# In2CuAg3Sn2 (Pm): density controlled by biaxial strain in the (100) plane

The target is a density of 8.107 g/cm³ for In2CuAg3Sn2 (Pm), to within 0.006 g/cm³. The setting varied is biaxial strain in the (100) plane, and each run uses PET-OMat-S in UPET. Of all possible settings, only 0, +0.8, +1.6 and +2.4 % are covered by calculations.

The search begins at 0 %, with a result of 8.232 g/cm³. Given that stretching a crystal usually lowers its density, and that the present result is too high, the search continues with +0.8 %. The value there is 8.194 g/cm³. A straight line through the last two runs reaches the target at about +2.63 %. The nearest available setting is +2.4 %, which gives 8.104 g/cm³. The search is complete after three runs, since the result lies within the tolerance.